# Which of the crystals with the wurtzite structure meets a target effective electron mass

Calculations with PBEsol in VASP search 9 crystals with the wurtzite structure for an effective electron mass of 0.41 mₑ, within 0.01 mₑ, one candidate at a time.

The following table reports the minimum direct gap of each candidate as known from earlier calculations.

```
candidate,minimum direct gap (eV)
MgTe,2.39
GaN,1.90
CdS,1.09
LiI,4.32
LiCl,5.85
AlN,4.11
InP,0.64
MgSe,2.52
MgO,3.37
```

Earlier results for crystals with the wurtzite structure show that those with a larger minimum direct gap mostly have a larger effective electron mass, and this guides the choice of the next candidate.

First in line is MgSe, with a calculated effective electron mass of 0.19 mₑ. Since the value is too low, the search moves to LiCl, whose minimum direct gap is larger at 5.85 eV. Its result is 0.51 mₑ. From the last two results, a linear estimate places the target at a minimum direct gap of about 4.81 eV. We choose LiI, whose minimum direct gap of 4.32 eV is nearest, and obtain 0.34 mₑ. This search ends without success. Judging by the guiding rule and the results to date, the wanted crystal should show a minimum direct gap from 4.32 eV to 5.85 eV. The candidates not yet tried all lie outside that interval. The closest value comes from LiI: 0.34 mₑ.